Using r2SCAN in VASP, I looked for the pressure that brings the mean nearest-neighbour distance of SrTi2PbO6 (P4/mmm) to 2.0644 Å, to within 0.0030 Å. Keep in mind that we can run it at 0, 5, 10 and 20 GPa, and at no other setting.

The first run was at 0 GPa, with a result of 2.1246 Å. Up to now the value is too high. It is known that pressure usually brings the atoms closer together. Following that, the search moves on to 10 GPa, where the result is 2.0912 Å. Going by a straight line through the last two points, the target should be reached near 18.0 GPa. The nearest available setting, 20 GPa, gave 2.0637 Å. This result is close enough to 2.0644 Å, so no further runs are needed. The search took three runs in total.